I looked for the pressure that brings the volume per atom of YZrPt4 (F-43m) to 16.90 Å³, within 0.06 Å³, using optB86b-vdW in VASP. For reference, the setup only allows runs at 0, 5, 10 and 15 GPa.

I started at 0 GPa and got 18.02 Å³. The current value is too high, and pressure lowers the volume per atom. That makes 10 GPa the sensible next step. It gave 17.22 Å³. A straight-line fit to the last two runs points to about 14.0 GPa. The nearest setting is 15 GPa, with a result of 16.88 Å³. That's within the tolerance, so the search is done.